**Target lattice parameter a for AlAgS2 (P3m1), varying the share of S replaced by Te**

Target: a lattice parameter a of 3.5326 Å for AlAgS2 (P3m1), within 0.0040 Å, to be reached by adjusting the share of S replaced by Te. Runs use r2SCAN in the unnamed code. We can run at 0, 2.78, 5.56 and 12.5 %, nothing in between.

First run at 0 % gives 3.5169 Å. Result too low at the extreme setting used first. Only one side is left to try, starting with 2.78 %: 3.5347 Å. Close enough to 3.5326 Å, and the search stops here.